Search for the pressure at which HfO2 (P4_2/nmc) reaches a given entropy at 298 K

For HfO2 (P4_2/nmc), the pressure is varied until the entropy at 298 K comes to 18.95 J/(K·mol of atoms) within 0.07 J/(K·mol of atoms). Runs use Quantum ESPRESSO 7.5 with PBEsol. Runs are possible only at 0, 2.5, 5 and 7.5 GPa.

Run 1 at 0 GPa: 20.28 J/(K·mol of atoms). The first run used an end of the available range and gave a value above the target. Only settings on one side remain, so 5 GPa is run next. It gives 19.37 J/(K·mol of atoms). Drawing a straight line through the last two runs puts the target at about 7.3 GPa. The run at 7.5 GPa, nearest to it, gives 18.98 J/(K·mol of atoms). The target is met at 7.5 GPa, with 18.98 J/(K·mol of atoms).